Suppose we need a crystal with a minimum direct gap of 1.08 eV, within 0.09 eV, and we have 9 crystals of four elements to choose from. The minimum direct gap is calculated with PBE+D3(BJ) in VASP, one candidate at a time.

We can draw on earlier calculations here, since they give the formation energy of every candidate. The table that follows summarizes them.

```json
[
  {"candidate": "CaMgCd2Cl8", "structure": "P2/m", "formation energy (eV/atom)": -1.71},
  {"candidate": "NaNbSe2O7", "structure": "Cmcm", "formation energy (eV/atom)": -1.63},
  {"candidate": "CaZnSn2O4", "structure": "P4mm", "formation energy (eV/atom)": -1.67},
  {"candidate": "Zr4HfSe5S5", "structure": "P3m1", "formation energy (eV/atom)": -1.50},
  {"candidate": "AlGaIn2Se6", "structure": "Cm", "formation energy (eV/atom)": -0.55},
  {"candidate": "Al2SbPO8", "structure": "P222", "formation energy (eV/atom)": -1.94},
  {"candidate": "Ga4In4Se7S", "structure": "P3m1", "formation energy (eV/atom)": -0.51},
  {"candidate": "Ga2InSe2S", "structure": "Cm", "formation energy (eV/atom)": -0.57},
  {"candidate": "Mo4TeSeS6", "structure": "Pm", "formation energy (eV/atom)": -0.85}
]
```

Earlier work on crystals of four elements shows a trend that helps here, since a higher formation energy tends to come with a smaller minimum direct gap. Following this trend, we can pick the next candidate more sensibly.

Our first choice is NaNbSe2O7. Its minimum direct gap turns out to be 2.57 eV. This is too high, so we next try a crystal with a higher formation energy: Mo4TeSeS6, whose formation energy is -0.85 eV/atom. It gives 1.12 eV. Since this result falls within the tolerance, we have found the crystal that matches 1.08 eV, after two runs.